The target is a volume per atom of 11.02 Å³ ± 0.01 Å³ for TaWCN (Pmm2). The required strain along [001] under uniaxial stress is found from PET-OMat-S runs in UPET 0.3.1. The accessible settings are restricted to -1.5, 0, +1.5 and +3 %.

The run at -1.5 % returns 10.74 Å³. Because stretching a crystal usually gives it more volume, a value that is too low points to +1.5 %. It gives 10.93 Å³. From a straight line through the last two points, the target lies near +2.9 %. The run at +3 %, closest to it, yields 11.02 Å³. This is within tolerance of the target, and no further runs are needed.